Our target is an elastic constant C11 of 119.58 GPa, within 10.00 GPa, among 13 crystals of the CdI2 type. Candidates are calculated one at a time with PET-OMat-S in UPET 0.3.1.

The volume per atom of each candidate is known from earlier calculations and is listed below.

| candidate | volume per atom (Å³) |
|---|---|
| Ta2Ag | 18.190 |
| SrSi2 | 23.585 |
| Ag2F | 15.461 |
| VCo2 | 11.444 |
| Ag2O | 14.657 |
| LiCu2 | 12.183 |
| Al2Co | 13.650 |
| CoNi2 | 10.777 |
| VFe2 | 11.536 |
| NiRu2 | 13.001 |
| VMn2 | 11.686 |
| PdTe2 | 25.355 |
| CoCu2 | 11.465 |

Earlier work on crystals of the CdI2 type shows that their volume per atom and elastic constant C11 mostly move in opposite directions: a larger volume per atom tends to mean a lower elastic constant C11. This informs our choice.

For Ag2F, the first candidate, we obtain 95.27 GPa.

To bring the result up, we pick a crystal with a smaller volume per atom, namely Al2Co (13.650 Å³), and obtain 179.90 GPa.

Following a straight line through the previous two results, the target lies at a volume per atom of about 14.941 Å³. We therefore take Ag2O, whose volume per atom of 14.657 Å³ is closest among the rest, and obtain 115.53 GPa.

This meets the target of 119.58 GPa within the tolerance, so the search ends with this crystal.